## Identification of a crystal with a specified defect formation energy among point defects in crystals that contain antimony

A defect formation energy of 2.108 eV, within 0.100 eV, is to be found among 13 point defects in crystals that contain antimony. Calculations with LDA in VASP are carried out for one candidate at a time.

The table below lists the maximum shift of a host atom of the candidates, as obtained in earlier calculations.

```
candidate    crystal structure                                                defect  max. shift of a host atom (Å)
BiSb3Te6                     –     Te vacancy (site 3 of 6), sheet, cell of 19 atoms                            0.3
Al3Sb2As                  Imm2  Al vacancy (next to 2 As and 2 Sb), cell of 29 atoms                            0.3
InSb               zinc blende                          In vacancy, cell of 31 atoms                            0.5
Ga3SbAsP                  P3m1                    As-on-P antisite, cell of 24 atoms                            0.1
SnBiSbS4                     –            Bi-on-Sb antisite, sheet, cell of 28 atoms                            0.1
In6Sb2As3P                Pmm2                     Cu interstitial, cell of 25 atoms                            0.2
Al5GaSb4As2                 C2     As-on-Al antisite (site 2 of 5), cell of 36 atoms                            0.1
ScSnSbTe4                    –            Sn-on-Sb antisite, sheet, cell of 28 atoms                            0.0
GeSb2Te3Se                   –                   Se vacancy, sheet, cell of 27 atoms                            0.2
Al4SbAs2P                  R3m            As vacancy (site 1 of 2), cell of 31 atoms                            0.4
AlGaSbAs                    Pm            Sb vacancy (site 2 of 2), cell of 31 atoms                            0.9
BiSbTe3                      –                   Sb vacancy, sheet, cell of 19 atoms                            2.4
Al2InSb3                  P3m1                   Sb-on-In antisite, cell of 24 atoms                            0.3
```

In earlier results for point defects in crystals that contain antimony, the defect formation energy mostly rises with the maximum shift of a host atom, a larger maximum shift of a host atom going with a higher defect formation energy. This trend guides the selection. The calculation is first performed for the As-on-P antisite in Ga3SbAsP, yielding a defect formation energy of 0.047 eV. A crystal with a larger maximum shift of a host atom is needed because the last value is too low. The choice falls on the Sb vacancy in AlGaSbAs (maximum shift of a host atom 0.9 Å), which gives 2.148 eV. With this, the crystal that was sought has been found.